# Which biaxial strain in the (001) plane brings the band gap of SiGeO4 (I4_1md) to its target value

We have been determining, by calculation with optB88-vdW in CP2K, which biaxial strain in the (001) plane gives SiGeO4 (I4_1md) a band gap of 3.120 eV to within 0.020 eV. We took the crystal structures as relaxed earlier with r2SCAN. Only the settings -3, -1.5, 0, +1.5 and +3 % were available for runs, and no values between them have been computed.

Our starting point was 0 %, where the calculation gave 3.331 eV. The result lay too high. To learn which way to move, we ran a second calculation at +1.5 %, giving 3.173 eV. That step was in the right direction but fell short, and going on to +3 % gave 3.051 eV. With the neighbouring settings +1.5 % and +3 % bracketing the target of 3.120 eV but neither result within the tolerance, the search concluded without success. Of the two, +1.5 % came nearest, at 3.173 eV. Linear interpolation between them gives an estimate of about +2.2 %.